**Locating the thickness of a film with (100) faces at which NiPd (C2/m) attains a given mean nearest-neighbour distance**

The aim here is to find the thickness of a film with (100) faces for which NiPd (C2/m) has a mean nearest-neighbour distance of 2.562 Å, within 0.002 Å, using MEAM calculations in LAMMPS. Runs are limited to 4.3, 8.5, 12.8 and 17.1 Å, and no intermediate settings are available.

A first calculation is made at 17.1 Å and gives 2.575 Å. A value that is too high at the outermost setting leaves only one direction for the search. The next run therefore used 8.5 Å, and the value obtained was 2.563 Å. This agrees with the target of 2.562 Å within the tolerance, and the search ends after two runs.